# Tuning the density of GaIn3P4 (Amm2) by biaxial strain in the (001) plane

The target is a density of 4.708 g/cm³ for GaIn3P4 (Amm2), within 0.007 g/cm³. We calculate with LDA in CP2K 2026.2 to locate the biaxial strain in the (001) plane that gives it. Runs are available at -1.5, -0.75, 0, +0.75 and +1.5 % and at no other setting.

The search begins at 0 %, which gives 4.740 g/cm³.

With the value too high, the study turns to the side that the physics favours, because stretching a crystal usually lowers its density. It runs +0.75 % and obtains 4.708 g/cm³. This is within the tolerance, so the search ends.